Which of 11 crystals of two elements reaches a density of 6.74 g/cm³, within 0.40 g/cm³? To answer this, the density is calculated with PBE in VASP, one candidate after another. The search can draw on the mean atomic mass, known for every candidate and set out in the table below.

```
candidate,structure,mean atomic mass (u)
LiAu,R-3m,101.95
CuS,Cmcm,47.80
InSe,Pnnm,96.90
Ru2Re,Cmcm,129.45
Fe2S3,R-3c,41.57
Ti3S2,R32,41.54
WO3,P4/ncc,57.96
MgSe,wurtzite,51.64
Zn3P2,Pn-3m,51.62
HfAu2,I4/mmm,190.81
Mn3Ir,P6_3/mmc,89.26
```

Earlier results for crystals of two elements show that those with a higher mean atomic mass mostly have a higher density, and this trend guides the choice of candidates.

Starting with CuS, the calculation gives a density of 4.61 g/cm³. The result lies below the target, so the next candidate should have a higher mean atomic mass. This is WO3, whose mean atomic mass is 57.96 u, and it yields 6.77 g/cm³. This is accordingly the crystal that the search set out to find.